# Searching crystals that contain carbon for a chosen shear modulus

We have 10 crystals that contain carbon and want one with a shear modulus of 88 GPa, within 4 GPa. The shear modulus is calculated for one candidate at a time, with PBEsol using the unnamed code. The following table shows the formation energy of the candidates, as found in earlier calculations.

| candidate | structure | formation energy (eV/atom) |
|---|---|---|
| Ta3NbC4 | I4/mmm | -0.67 |
| Ta3AlC | Pm-3m | -0.14 |
| WMoC | Pmn2_1 | -0.16 |
| Si8GeSnC10 | R3m | -0.03 |
| Ta3NbC2 | P3m1 | -0.64 |
| SnC | zinc blende | 0.75 |
| ZrHf2CN2 | P3m1 | -1.62 |
| Hf4CN2 | I4/mmm | -1.39 |
| ZrV2C3 | I4/mmm | -0.47 |
| ZrHf2TiC2N2 | P4/mmm | -1.45 |

Among crystals that contain carbon, earlier results show a general pattern: where the formation energy is higher, the shear modulus is mostly lower. This helps guide the search.

The first candidate is ZrV2C3, with a shear modulus of 184 GPa. Too high. SnC, with a higher formation energy of 0.75 eV/atom, comes next. It yields 87 GPa. This crystal therefore meets the target, and the search stops after two runs.